Finding the biaxial strain in the (001) plane that gives LiBr (rock salt) a target volume per atom

This search asks at which biaxial strain in the (001) plane the volume per atom of LiBr (rock salt) reaches 21.162 Å³, within 0.040 Å³. PBE calculations in VASP answer it. The data set contains runs at -1, 0, +1 and +2 % only.

At 0 %, the first calculation yields 20.891 Å³.

The value so far is too low. Since stretching a crystal usually gives it more volume, the search moves to +2 %, which gives 21.400 Å³.

A straight line through the two latest runs hits the target at roughly +1.1 %. At +1 %, the nearest available setting, the result is 21.143 Å³.

With this result inside the tolerance, the search is complete.